This page tracks a search: what thickness of a film with (110) faces brings the electron affinity of AgGaS2 (I-42d) to 3.696 eV, to within 0.030 eV? The calculations use PBE0@PBE in GPAW 26.7.0. All structures come from a prior relaxation with PBE. Only 4.1, 6.1, 8.2 and 10.2 Å are available as settings for the runs.

Starting at 6.1 Å, we obtain 3.466 eV. The value is too low. With only one run we cannot tell the direction, so a second run at 8.2 Å follows and gives 3.717 eV. With this result inside the tolerance, the search is complete.